# On the choice of share of Ga replaced by Sc that gives GaCuO2 (R-3m) a desired density

We ask what share of Ga replaced by Sc brings the density of GaCuO2 (R-3m) to 4.6 g/cm³, allowing a deviation of 0.1 g/cm³. The answer is sought through calculations with PET-OMAD-S in UPET 0.3.1. Runs are possible at no settings other than 0, 33.3, 66.7 and 100 %, so the question can be answered only to within the spacing of this set.

Starting at 66.7 %, one obtains 5.1 g/cm³. The value so far lies above the target, but one run alone does not reveal the direction in which to move, so a second is made at 33.3 %, giving 5.7 g/cm³. Drawing a straight line through the last two points, one expects the target near 95 %. The run at 100 %, the nearest setting to this, yields 4.6 g/cm³. The result falls within the tolerance of the target, and the search is complete after three runs.